### Searching crystals of space group I4_1md for a wanted Drude plasma energy

Among 9 crystals of space group I4_1md, we looked for one with a Drude plasma energy of 2.739 eV, within 0.080 eV. The Drude plasma energy was calculated with PBEsol in VASP, candidate by candidate. Earlier calculations gave the volume per atom of each candidate. The table lists them.

| candidate | volume per atom (Å³) |
|---|---|
| TiMoN | 11.795 |
| TiMoC | 12.629 |
| TiMoSi | 15.803 |
| WMoN | 11.853 |
| TiSiN | 11.040 |
| TiWN | 11.747 |
| VMoN | 10.962 |
| WMoC | 12.155 |
| ZrMoC | 14.444 |

We relied on a trend seen in crystals of space group I4_1md. Where the volume per atom was larger, the Drude plasma energy was mostly lower. The next candidate was picked on that basis. We started with WMoC. It gave 4.826 eV. Above the target. A crystal with a larger volume per atom was needed. We took TiMoSi (15.803 Å³), which gave 2.773 eV. The crystal matched the target. We stopped here.